This section determines the strain along [0001] under uniaxial stress at which the mean nearest-neighbour distance of VCo2MoP4 (P-6m2) equals 2.2610 Å to within 0.0007 Å, using LDA calculations in VASP 6.6.1. Within the present scheme, calculations are possible exclusively at -1.5, 0, +1.5 and +3 %.

The initial run is made at +1.5 % and yields 2.2691 Å.

The current value is too high. It is known that stretching a crystal usually moves its atoms apart. The search therefore moves to 0 %, which yields 2.2647 Å.

The straight line through the two most recent results meets the target at roughly -1.3 %. At -1.5 %, the nearest setting that can be used, the calculation gives 2.2609 Å.

The target, 2.2610 Å, is thus reached within the tolerance after three runs.